### Screening crystals of four elements for a set value of minimum direct gap

The search concerns 9 crystals of four elements. The aim is to find one with a minimum direct gap of 0.4 eV ± 0.1 eV, calculating the candidates one at a time with r2SCAN in VASP. The geometries come from an earlier relaxation with rev-vdW-DF2. The table gives the known mean atomic mass for every candidate.

| candidate | mean atomic mass (u) |
|---|---|
| GeSb2Te3S (R3m) | 104.43 |
| CdSnP2S6 (R-3) | 48.54 |
| GeBiSbSe4 (Cm) | 102.75 |
| ZrSn2Pb3O9 (P4mm) | 72.95 |
| CaZnSnO3 (P4mm) | 45.36 |
| AlB5P2N4 (Cm) | 16.58 |
| Mg2GeSnO4 (Cm) | 37.99 |
| ZnGeSn2O4 (Cm) | 54.93 |
| Mg2CdSn5Se8 (Pm) | 86.65 |

In earlier results for crystals of four elements, the mean atomic mass and the minimum direct gap mostly move in opposite directions: a higher mean atomic mass comes with a smaller minimum direct gap. The search uses this.

1. The calculation for Mg2CdSn5Se8, the first candidate, yields 0.9 eV.
2. A value above the target calls for a higher mean atomic mass. The choice is GeSb2Te3S, whose mean atomic mass is 104.43 u, and its result is 0.4 eV.

This crystal fulfils the condition. The search ends after two runs.